The aim is to find the biaxial strain in the (001) plane at which the mean nearest-neighbour distance of Fe3PdN (Pm-3m) reaches 2.072 Å, within 0.002 Å. Calculations with PBE in VASP 6.6.1 are used to answer this. The choice is limited to -2.4, -1.2, 0, +1.2 and +2.4 %, because runs were possible only at these settings.

Starting at 0 % gives a value of 2.089 Å.

Up to this point the value was too high. It is known that stretching a crystal usually moves its atoms apart, so the search moved to -1.2 % and obtained 2.072 Å.

The difference from the target is within the tolerance, and the search was complete after two runs.